The aim is a crystal with a shear modulus of 136.5 GPa, within 5.0 GPa, chosen from 13 crystals that contain tantalum. Candidates are calculated one by one with PET-MAD-S 1.6 in UPET 0.3.1. For each candidate the formation energy is already available from earlier calculations. I list them here.

| candidate | formation energy (eV/atom) |
|---|---|
| Ta2Mo2Si7Ge (P4mm) | -0.378 |
| TaV2N3 (P-6m2) | -1.343 |
| TaIrSi2 (Pmn2_1) | -0.407 |
| TaMoN2 (Pnnm) | -0.838 |
| Ta2NbSi6 (C2/m) | -0.399 |
| HfTa2NbC4 (Cm) | -0.841 |
| TaC (rock salt) | -0.730 |
| TaNb3Sb2As2 (Cm) | -0.439 |
| LiTa2SbN4 (I-4m2) | -0.505 |
| TaNbTe8 (P422) | -0.333 |
| Ta2WMo3 (Amm2) | -0.063 |
| TiTa2NbC4 (R3m) | -0.826 |
| Ta3MoC4 (Pm-3m) | -0.521 |

Among crystals that contain tantalum, a higher formation energy has mostly gone with a lower shear modulus in earlier results, so I let that steer the search.

My first choice is TaIrSi2, with a result of 41.9 GPa.

The value falls short, so I look for a lower formation energy and pick HfTa2NbC4, at -0.841 eV/atom. Its result is 157.7 GPa.

Drawing a straight line through the two latest points, I expect the target at a formation energy of about -0.762 eV/atom. I take TaC, at -0.730 eV/atom, the nearest one left, and obtain 140.9 GPa.

That is within the tolerance, so this is the crystal I was looking for.